### Finding the share of Se replaced by S at which Hg2TeSe (P3m1) reached a chosen lattice parameter a

For Hg2TeSe (P3m1), we looked for the share of Se replaced by S at which the lattice parameter a was 4.3598 Å, give or take 0.0050 Å. We ran LDA in VASP 6.6.1 at one setting after another. We restricted ourselves to 0, 25, 50, 75 and 100 %, because no calculations could be carried out at any other setting.

The first run, at 50 %, gave 4.3843 Å. Too high. One run did not tell us the direction, so we made a second one at 0 % and got 4.4319 Å. From the last two points, a straight line gave about 76 % for the target. The nearest available setting was 75 %. It gave 4.3617 Å. This met the target of 4.3598 Å within the tolerance, so we stopped.

Here are all of the runs from this walkthrough, listed in the order they were made.

| share replaced (%) | a (Å) |
|---|---|
| 50 | 4.3843 |
| 0 | 4.4319 |
| 75 | 4.3617 |